Which pressure gives NiCu (R-3m) a Fermi velocity of 3.830 ×10⁵ m/s, to a tolerance of 0.006 ×10⁵ m/s? Runs with PBEsol in SIESTA settle the question. Only the settings 0, 2, 4 and 6 GPa may be used for the runs.

The search begins at 6 GPa, which gives 3.950 ×10⁵ m/s. At the extreme setting used first, the value was too high. This leaves only the settings on one side to be tried. The run at 4 GPa gives 3.906 ×10⁵ m/s. A linear estimate from the last two results places the target near 0.5 GPa. The closest setting that can be used is 0 GPa, which yields 3.832 ×10⁵ m/s. This falls within the tolerance of the target, so the search ends.